Finding the strain along [0001] under uniaxial stress that gives FeRuBi2O6 (R3) the wanted density

At which strain along [0001] under uniaxial stress does the density of FeRuBi2O6 (R3) reach 8.811 g/cm³, within 0.010 g/cm³? I ran PBE calculations in Quantum ESPRESSO to find out. Calculations were possible at -3, -1.5, 0, +1.5 and +3 %, and at no other settings.

At +3 % the result is 8.556 g/cm³.
The value so far is too low. Since stretching a crystal usually lowers its density, the next run goes to 0 %, which gives 8.691 g/cm³.
A linear estimate gives about -2.7 %. The closest available setting is -3 %, with 8.844 g/cm³.
Since the target falls between -3 % and 0 %, I tried -1.5 % in between and got 8.769 g/cm³.
The target of 8.811 g/cm³ lies between the results for -3 % and -1.5 %, which are neighbouring settings, but neither result is within the tolerance. The closest is -3 %, with 8.844 g/cm³. A straight line between the two results reaches the target at about -2.3 %.